## Share of Sn replaced by Ta required for a given formation energy of GeSn3O8 (I-42m)

This memo describes a search for the share of Sn replaced by Ta at which GeSn3O8 (I-42m) has a formation energy of -1.870 eV/atom, with a tolerance of 0.050 eV/atom. The calculations use PBE in SIESTA 5.4.2. Only the following settings can be evaluated: 0, 33.3, 66.7 and 100 %.

A first calculation at 0 % yields -1.494 eV/atom.
With the first run at the limit of the range giving too high a value, the remaining settings all lie on one side of it. Of these, 66.7 % is taken next. The result is -2.180 eV/atom.
From a straight line through the previous two points, the target should be reached at roughly 37 %. The next run, at 33.3 %, gives -1.836 eV/atom.
This is within the tolerance of the target, and the search ends.